Among 10 crystals of space group Cm, a crystal is sought whose maximum zone-centre phonon frequency without LO shift equals 223.4 cm⁻¹, within 20.0 cm⁻¹. Each candidate is calculated in turn with MACE-MPA-0 in MACE.

Known values of the mean atomic mass for all candidates appear in the table below.

| candidate | mean atomic mass (u) |
|---|---|
| TiNbVO6 | 31.97 |
| FeRuBi2O6 | 67.09 |
| NaLaZr2O6 | 44.03 |
| In2Ni3Sb2 | 92.75 |
| Ni7PdSi8 | 46.37 |
| MgCd4Te4S | 101.64 |
| Ni4SiGe3 | 60.09 |
| Zn4Cd2Te3S3 | 80.44 |
| HfSnS4 | 70.91 |
| Lu2AlGaS5O | 62.29 |

For crystals of space group Cm, earlier results indicate that the maximum zone-centre phonon frequency without LO shift is mostly lower where the mean atomic mass is higher. This trend guides the choice.

Calculation begins with Lu2AlGaS5O, which gives 520.9 cm⁻¹. Since the result exceeds the target, the next candidate is In2Ni3Sb2, with a higher mean atomic mass of 92.75 u. Its result is 216.1 cm⁻¹. That crystal meets the target of 223.4 cm⁻¹, and the search stops here.